### Search among films that contain sulfur for a specified ionisation energy

Which of 13 films that contain sulfur has an ionisation energy of 5.29 eV, within 0.07 eV? The ionisation energy is calculated with revPBE in GPAW, one candidate at a time. Prior to these calculations, all structures were relaxed using PBEsol. The band gap of each candidate is known from earlier calculations and is listed in the following table.

```
candidate,crystal structure,film,band gap (eV)
MgZn2CdS4(11-20),P3m1,9.8 Å,2.5
CdZnS2(11-20),P3m1,3.9 Å,2.9
NiS2(110),Pa-3,3.9 Å,0.2
MgZn2HgS4(11-20),P3m1,9.8 Å,2.0
Ge3Sn3Te3SeS2(010),Cm,12.4 Å,0.8
Mg2ZnS3(11-20),P-3m1,9.1 Å,1.2
MgZnHgS3(11-20),P3m1,7.9 Å,2.0
Zn4SeS3(11-20),P3m1,7.7 Å,2.7
GaCuSO(11-20),P3m1,3.5 Å,1.6
AlGaS3(100),C2/m,15.1 Å,1.1
Zn2TeS(11-20),R3m,8.1 Å,2.0
ZrSO(001),P2_13,11.4 Å,2.0
PbS(001),rock salt,14.7 Å,0.8
```

For films that contain sulfur, a higher ionisation energy has mostly been found together with a larger band gap in earlier results, and candidates are chosen on this basis. The first candidate is MgZnHgS3(11-20), and its ionisation energy comes out as 6.00 eV. The value exceeds the target. Next, Mg2ZnS3(11-20) is chosen for its smaller band gap (1.2 eV), and 4.90 eV is obtained. A straight line through the last two results puts the target at a band gap of about 1.5 eV. Of the remaining candidates, GaCuSO(11-20) comes nearest (1.6 eV) and gives 5.32 eV. This crystal is accordingly taken as the one that was looked for, and no further crystals are examined.